# Screening crystals that contain hafnium for a given formation energy

Using PBEsol in VASP 6.6.1, we calculate the formation energy of 13 crystals that contain hafnium one by one until a value of −3.25 eV/atom, within 0.10 eV/atom, is found.

Values of mean nearest-neighbour distance for all candidates, known from earlier calculations, are collected in the table below.

```
candidate              mean nearest-neighbour distance (Å)
Zr2Hf2CN3 (I4/mmm)                                    2.27
Zr2HfO6 (Immm)                                        2.18
Hf2NbC2N (P3m1)                                       2.24
Hf2NbWGe8 (Pmmm)                                      2.76
HfCr2CN2 (I4/mmm)                                     2.02
HfNb3B8 (P6/mmm)                                      2.01
HfS2 (Pca2_1)                                         2.50
HfPtSn (half-Heusler)                                 2.78
HfZn (CsCl type)                                      2.82
Hf2GeO3 (P-6m2)                                       2.26
Hf4CdPt (C2/m)                                        2.90
Zr2HfNbO8 (P2/m)                                      2.16
CaHfS3 (P3m1)                                         2.59
```

Earlier results for crystals that contain hafnium link a larger mean nearest-neighbour distance to a higher formation energy in most cases, and the candidates are chosen accordingly.

1. We start with CaHfS3, which gives −1.62 eV/atom.
2. This is above the target, so a crystal with a smaller mean nearest-neighbour distance is next: Zr2HfNbO8, with 2.16 Å. It gives −3.26 eV/atom.

With a result matching −3.25 eV/atom, this crystal is the one sought, identified after two runs.